Target: a band gap of 2.73 eV ± 0.06 eV. Candidates: 10 crystals that contain cadmium. Method: HSE06@PBE, GPAW, one candidate per run. The crystal structures had been relaxed beforehand with PBEsol.

The candidates with their known mean atomic mass are as follows.

| candidate | mean atomic mass (u) |
|---|---|
| ZnCd6Te6S (Cm) | 110 |
| Cs2CdSnCl6 (P4/mmm) | 71 |
| Mg3ZnCd2Se3S3 (P31m) | 58 |
| ZnCd2S3 (C2) | 64 |
| Zn3CdSeS3 (Pm) | 60 |
| Zn2CdSe3 (I-4m2) | 80 |
| BeCd3O4 (I-42m) | 51 |
| Hf2Cd3SnO9 (P3m1) | 64 |
| Zn2CdHgTe4 (P3m1) | 119 |
| Zn8Cd2TeSeS8 (Pm) | 61 |

For crystals that contain cadmium, previous results show that the band gap is mostly smaller where the mean atomic mass is higher. The next candidate is chosen with this in mind. Candidate 1: Zn2CdHgTe4. Result: 1.13 eV. This is too low, so a crystal with a lower mean atomic mass is taken next: Zn3CdSeS3, with 60 u. It gives 2.71 eV. The crystal sought has thus been found, and the search is complete.